We want to find the strain along [001] under uniaxial stress at which ZrHfO4 (P-4m2) has an electronic permittivity of 5.34, to within 0.01, using PBEsol in VASP. Only the settings 0, +1.2, +2.4 and +3.6 % are available for runs, so the search is limited to these.

Starting from 0 %, the result is 5.37.

Since the extreme setting we began with gave a value that was too high, the search could only proceed in one direction. Running +1.2 % next gave 5.34. That is close enough to the target of 5.34, and no further runs are needed.